This section searches 14 crystals that contain silicon for a volume per atom of 24.358 Å³, within 0.500 Å³. Each candidate is calculated in turn with PW91 in VASP 6.6.1.

For every candidate, the mean atomic mass is already known. It is given in the table below.

| candidate | structure | mean atomic mass (u) |
|---|---|---|
| TiSi2 | P6_222 | 34.68 |
| SiTe2 | I-42d | 94.43 |
| WSi2 | I4/mmm | 80.00 |
| Si3Ge4Pb | P-4m2 | 72.75 |
| CoNi2Si6 | Immm | 38.31 |
| Pd6Si2Ge | P-6 | 85.26 |
| Si3Ge | P3m1 | 39.22 |
| Si2SnO6 | C2 | 30.10 |
| TiNbSi2Ge2 | F222 | 57.03 |
| Si3Ge3Pb2 | Cm | 89.57 |
| YRe2SiC | Cmcm | 100.28 |
| SiGe2 | Pm | 57.78 |
| NiPdSi2 | P2_1/m | 55.32 |
| Zn2SiGeN4 | Pc | 35.94 |

Among crystals that contain silicon, a higher mean atomic mass mostly goes with a larger volume per atom. The search uses this to pick candidates.

The first run is for Si3Ge. It gives 21.231 Å³. Too low a value calls for a higher mean atomic mass. The next candidate is NiPdSi2, at 55.32 u. The result is 13.764 Å³. The result for NiPdSi2 moved away from the target, against the rule of thumb. So the mean atomic mass is not all that counts. The search goes on. Being below the target, this points to a higher mean atomic mass, so we try SiTe2 at 94.43 u. It yields 35.267 Å³. A linear estimate from the last two results gives a mean atomic mass of about 74.59 u. The closest remaining candidate is Si3Ge4Pb, with 72.75 u. Its result is 24.604 Å³. This is within the tolerance. This crystal is the one sought.